## Crystals of space group P-6m2 screened by minimum direct gap

Calculations with HSE06@PBE in GPAW were made for one candidate after another, to find among 13 crystals of space group P-6m2 one with a minimum direct gap of 4.61 eV within 0.10 eV. Structural relaxation had been carried out earlier with a different method, r2SCAN. The known values of mean atomic mass for the candidates were:

```
candidate  mean atomic mass (u)
BaSrPt2O6                  71.1
NaSrCO3F                   27.1
Y2GaInS6                   55.5
SiC                        20.0
Mg2PCl                     28.8
MgPbSeS                    85.6
CsCdCO3F                   46.3
KCdCO3F                    32.9
NaCdCO3F                   30.6
CaZnO2                     34.4
KZnCO3F                    26.2
Mg5ZnO6                    23.6
RbCdCO3F                   39.6
```

Since earlier results for crystals of space group P-6m2 had mostly paired a higher mean atomic mass with a smaller minimum direct gap, this relation was used to pick the next candidate.

First, CsCdCO3F was calculated, giving 3.19 eV.

The value lay below the target. Mg5ZnO6, with a lower mean atomic mass of 23.6 u, was calculated next and gave 4.58 eV.

This crystal was the one sought, and no further candidates were examined.